Finding the share of Ca replaced by Sr at which Ca3AsBr3 (Pm-3m) reaches the wanted density

We look for the share of Ca replaced by Sr at which Ca3AsBr3 (Pm-3m) has a density of 4.003 g/cm³, within 0.020 g/cm³. All runs use PBEsol in CP2K 2026.2. Only the settings 0, 33.3, 66.7 and 100 % are available for runs.

At 66.7 %, the first run gives 3.857 g/cm³. The value is too low. With one run the direction is unknown, so we try 100 %, which gives 4.005 g/cm³. That lies within tolerance of the target of 4.003 g/cm³. The search ends after two runs.